**Matching a desired formation energy within crystals that contain sodium**

This search goes through 11 crystals that contain sodium to find a formation energy of −1.00 eV/atom within 0.10 eV/atom. The calculations use optB88-vdW in SIESTA, one candidate at a time.

Previous calculations give the mean nearest-neighbour distance of all candidates. They are shown in the following table.

| candidate | structure | mean nearest-neighbour distance (Å) |
|---|---|---|
| BaNaZrNbO6 | F-43m | 2.20 |
| NaLiTaNbO6 | C2 | 2.01 |
| NaPt2 | cubic Laves | 2.83 |
| Na6ZnGe2 | C2/m | 2.85 |
| NaMn2InTe4 | I-42m | 2.77 |
| Na2LiBi3S6 | C2/m | 2.84 |
| NaLiAl2O4 | C222_1 | 1.87 |
| NaSi2N3 | Cmc2_1 | 1.84 |
| RbNaS3 | Cmc2_1 | 2.54 |
| Na6ZnSb2 | C2/m | 3.05 |
| NaZnGe | P4/nmm | 2.76 |

We rely on a trend found in earlier results for crystals that contain sodium. A larger mean nearest-neighbour distance there mostly comes with a higher formation energy. This trend informs which candidate to try.

1. Starting with NaPt2, the result is −0.42 eV/atom.
2. Since the value is too high, RbNaS3 is taken next for its smaller mean nearest-neighbour distance of 2.54 Å. The result is −1.05 eV/atom.

This crystal meets the target within the tolerance. The search is complete.